Selecting from crystals that contain zinc on the basis of minimum direct gap

To find which of 17 crystals that contain zinc reaches a minimum direct gap of 1.5 eV within 0.2 eV, calculations with HSE06@PBE in GPAW 26.7.0 are made candidate by candidate. Structural relaxation preceded these calculations and was done with PBEsol. Already known for each candidate is the mean atomic mass, given in the following table.

```
candidate    structure  mean atomic mass (u)
NaZnHCl2          Pmmm                    32
MgZn5S6           P3m1                    45
Zn3P2O8         P2_1/c                    30
MgZn4Cd3O8        P3m1                    47
CaZn3O4          P-43m                    38
MgZnTe2            R3m                    86
Zn2GeO3             Cm                    42
Zn3Cd2HgTe6       P3m1                   116
ZnCd3Se4          P3m1                    90
MgZnO2           P-4m2                    30
Zn2Al3GaO8          Cm                    29
Sr2ZnN2         I4/mmm                    54
Zn2Al3InO8        R-3m                    32
MgZnSe2         Pmn2_1                    62
MgZnO2           P-6m2                    30
ZnSnO3             R-3                    46
ZrZn2SiO6           R3                    35
```

Since earlier results for crystals that contain zinc show a higher mean atomic mass mostly going with a smaller minimum direct gap, the candidates are chosen accordingly.

To begin with, MgZnTe2 is calculated and yields 2.2 eV.

With the result above the target, ZnCd3Se4 is chosen for its higher mean atomic mass of 90 u. It gives 1.5 eV.

The crystal thus meets the target within the tolerance, and the search ended.